At which biaxial strain in its plane does the mean nearest-neighbour distance of ZnCl2 (single layer) reach 2.4579 Å, within 0.0010 Å? Calculations with PBEsol in GPAW answer this. Only the settings -0.75, 0, +0.75 and +1.5 % are available for a run, and the search stays within them.

A first run at 0 % returns 2.4440 Å.

At this point the value is too low. The next run uses +0.75 %, because stretching a crystal usually moves its atoms apart, and it gives 2.4507 Å.

From a straight line through the last two points, the target lies at about +1.56 %. The nearest setting, +1.5 %, gives 2.4576 Å.

This meets the target of 2.4579 Å within the tolerance, after three runs in total.

The table lists each of these runs in turn, from first to last.

```
strain (%),mean nearest-neighbour distance (Å)
0,2.4440
0.75,2.4507
1.5,2.4576
```